Tuning the volume per atom of TiNi4GeO8 (F-43m) through the biaxial strain in the (111) plane

Here the task is to find which biaxial strain in the (111) plane gives TiNi4GeO8 (F-43m) a volume per atom of 10.571 Å³, within 0.020 Å³, and rigid-ion Morse calculations in LAMMPS do the work. What we have to work with is a fixed set of settings, namely 0, +0.75, +1.5 and +2.25 %.

Beginning at 0 %, the result is 10.354 Å³. What we have so far is too low. Physics helps here: stretching a crystal usually gives it more volume. Following that, the next setting is +0.75 %, and it gives 10.459 Å³. A straight line through the last two runs reaches the target at about +1.55 %. The nearest setting we can use is +1.5 %, and it gives 10.564 Å³. So we have hit the target of 10.571 Å³ within the tolerance, and it took three runs in total.